### Screening crystals of space group Amm2 for a target effective electron mass

One candidate at a time, the effective electron mass is calculated with PBEsol in VASP until one of 9 crystals of space group Amm2 gives 0.397 mₑ within 0.010 mₑ.

Candidates and their band gap from prior calculations:

| candidate | band gap (eV) |
|---|---|
| Sr2HfPbO6 | 0.86 |
| In4SiSnO10 | 1.25 |
| Mg3ZnSO3 | 1.12 |
| ScGaB2N4 | 1.89 |
| VIn2PO8 | 2.79 |
| AlGa2InP4 | 1.05 |
| B8SbAsP6 | 0.92 |
| Hf4ZnCdO10 | 3.56 |
| Sc2Al3GaN6 | 1.51 |

The choice of candidate relies on earlier results for crystals of space group Amm2, in which a larger band gap mostly came with a larger effective electron mass. Run 1: B8SbAsP6. Result 0.298 mₑ. A larger band gap should raise the result. Candidate Sc2Al3GaN6 (1.51 eV) gives 0.401 mₑ. This crystal meets the target within tolerance, found after two runs. End of search.